## The volume per atom of crystals that contain indium and a search for a set value

Among 13 crystals that contain indium, we look for one with a volume per atom of 25.216 Å³, to within 0.700 Å³. Candidates are calculated one after another with PET-MAD-S 1.6 in UPET.

For all candidates, the mean atomic mass is known in advance:

\begin{tabular}{lrr}
\hline
candidate & structure & mean atomic mass (u) \\
\hline
In4Sb3As & P-4m2 & 112.44 \\
ScIn3N4 & Cm & 55.68 \\
GaInAsN & P3m1 & 68.37 \\
In2Ge2O7 & C2/m & 44.26 \\
MgNb6In & Pm-3 & 87.07 \\
InCu3Ag2Sn2 & Pm & 94.83 \\
ScIn3 & Cu3Au type & 97.35 \\
Al2In2SeS5 & C2 & 52.29 \\
In8CuAu & C222 & 117.91 \\
VInO4 & Cmcm & 38.29 \\
Ga3In2Sb5 & R3m & 104.76 \\
GaInCu2Te4 & I-4 & 102.75 \\
YSc2In2N5 & R-3m & 47.85 \\
\hline
\end{tabular}

Among crystals that contain indium, a higher mean atomic mass mostly goes with a larger volume per atom, as earlier results show. The search uses this to pick candidates.

We start with Ga3In2Sb5 and obtain 31.355 Å³. This is too high, so the next candidate has a lower mean atomic mass: MgNb6In, at 87.07 u. It gives 18.757 Å³. A straight line through the last two results puts the target at a mean atomic mass of about 96.14 u. Of the remaining candidates, ScIn3 comes nearest, at 97.35 u, and gives 22.569 Å³. From a straight line through the two latest results, the target lies at a mean atomic mass of roughly 104.49 u. We take GaInCu2Te4, with 102.75 u, and obtain 28.829 Å³. Outcome of the search: no crystal found. The guiding rule, applied to the data collected, narrows the mean atomic mass of the wanted crystal to the range from 97.35 u to 102.75 u. No candidate left untried has a mean atomic mass inside it. Closest so far: ScIn3, at 22.569 Å³.